# Share of Cs replaced by Rb required for a target volume per atom of Cs4WSeO6 (P3)

The share of Cs replaced by Rb is sought at which Cs4WSeO6 (P3) has a volume per atom of 22.1 Å³ within 0.2 Å³. Each run is an LDA calculation in VASP. Calculations are available only at 0, 25, 50, 75 and 100 %.

At 100 %, the first result is 21.3 Å³. The first run sat at one end of the settings and fell short of the target. Only one side is left to search, so 75 % comes next, with 22.0 Å³. This meets the target within the tolerance, and no further runs are needed.